### Finding the biaxial strain in the (0001) plane that gives CaGe2 (P6_3mc) a chosen mean nearest-neighbour distance

For CaGe2 (P6_3mc), the question is which biaxial strain in the (0001) plane brings the mean nearest-neighbour distance to 2.7266 Å within 0.0020 Å. Calculations with PET-MAD-S 1.6 in UPET were used to find out. For this part of the report, the only settings that could be modelled were 0, +1, +2 and +3 %.

The search began with a run at +3 %, giving 2.7420 Å. It is known that stretching a crystal usually moves its atoms apart. As the result up to this point was too high, this pointed towards +1 %, which gave 2.7119 Å. A linear estimate from the last two runs puts the target at roughly +2.0 %, so the next run was at +2 %, the closest setting available. It gives 2.7269 Å. The result is within the tolerance of the target, so the search finished after three runs.